We seek the share of Ti replaced by Hf that brings the mean nearest-neighbour distance of TiTe (WC type) to 2.8662 Å. The tolerance is 0.0080 Å. Calculations use HSE06 in the unnamed plane-wave code. Calculations are available only at 0, 33.3, 50, 83.3 and 100 %.

At 100 %, the result is 2.8889 Å.
The search began at an end of the available settings. That result exceeds the target. The next candidate is 83.3 %, on the only side left. It yields 2.8511 Å.
No setting meets the tolerance. The target of 2.8662 Å lies between the results for 83.3 % and 100 %, two neighbouring settings. The closer one is 83.3 %, with 2.8511 Å. A straight line between the two results reaches the target near 90 %.